### Selection among crystals that contain erbium by volume per atom

Candidates are calculated one after another until one has a volume per atom of 20.34 Å³, within 0.50 Å³. The pool holds 16 crystals that contain erbium. The method is PBE in VASP 6.6.1.

Already known for all candidates is the mean atomic mass. It appears in the table.

| candidate | structure | mean atomic mass (u) |
|---|---|---|
| ErNi4As12 | Im-3 | 76.5 |
| SmErMn12As7 | P-6 | 71.5 |
| Er2GaNi4Si3 | P4mm | 72.3 |
| Er3Ni7B2 | P6_3/mmc | 77.9 |
| ErFe4As12 | Im-3 | 75.9 |
| Er2Co3Tc | P6_3/mmc | 101.4 |
| Tb2ErCoGe2 | Pnma | 114.9 |
| ErFeSn | P-62m | 113.9 |
| Er3Ni20C6 | Fm-3m | 60.3 |
| Dy4ErMn6In18 | I-4 | 110.8 |
| Er2Ni3Sn5 | Ibam | 110.4 |
| ErFe3C3 | P6_3/mmc | 53.0 |
| ErNiSn4 | Cmmm | 116.8 |
| Er2MnC4 | Ibam | 62.5 |
| LiEr4Fe | F-43m | 122.0 |
| Er2Al5Ga4Co3 | Cmcm | 66.1 |

This search draws on earlier results for crystals that contain erbium. In those, the volume per atom was mostly larger when the mean atomic mass was higher. The next candidate is chosen accordingly. The search starts with Er3Ni7B2. The result is 13.04 Å³. This is below the target. The next candidate should have a higher mean atomic mass. The choice is Tb2ErCoGe2 (114.9 u), which gives 22.16 Å³. If the last two results are joined by a straight line, the target corresponds to a mean atomic mass of roughly 107.5 u. Among those not yet calculated, Er2Ni3Sn5 (110.4 u) is nearest, and the result is 20.56 Å³. With this result the search is complete after three runs. This crystal is the answer.